# W3Si5Ge (Cm): search over share of W replaced by Mo for a target lattice parameter b

The question was at which share of W replaced by Mo the lattice parameter b of W3Si5Ge (Cm) came to 3.2493 Å, within 0.0005 Å. This was answered by PBE calculations in SIESTA. Runs were possible only at 0, 33.3, 66.7 and 100 %.

Started at 100 %. Result: 3.2457 Å.

The result of the first run, made at an end of the range of settings, was too low. That left only the settings on one side. 66.7 % was tried next and gave 3.2496 Å. This result was close enough to the target of 3.2493 Å, within the tolerance, and the search was finished.